For Ti (hcp), the pressure that gives a mean nearest-neighbour distance of 2.8668 Å within 0.0020 Å is determined with MEAM, using LAMMPS. Only the settings 0, 1.5, 3 and 4.5 GPa are available for runs.

The first run, at 0 GPa, gives 2.8902 Å. The value obtained so far is too high. Since pressure usually brings the atoms closer together, 1.5 GPa was run next, and 2.8776 Å was obtained. A straight line through the last two runs reaches the target at about 2.8 GPa. The nearest available setting, 3 GPa, gives 2.8657 Å. With 2.8657 Å at 3 GPa, the target is reached.